# Search over biaxial strain in the (001) plane for a given density of HfTiB2 (P2_1/m)

For HfTiB2 (P2_1/m), the biaxial strain in the (001) plane is varied until the density is within 0.010 g/cm³ of 8.803 g/cm³. The runs use PET-OMat-S in UPET. The available settings are limited to -1, -0.5, 0, +0.5 and +1 %.

The first run, at 0 %, gives 8.666 g/cm³. The last result is too low. Given that stretching a crystal usually lowers its density, the search moves to -1 %. This setting yields 8.801 g/cm³. With this result the target of 8.803 g/cm³ is met within the tolerance, after two runs in total.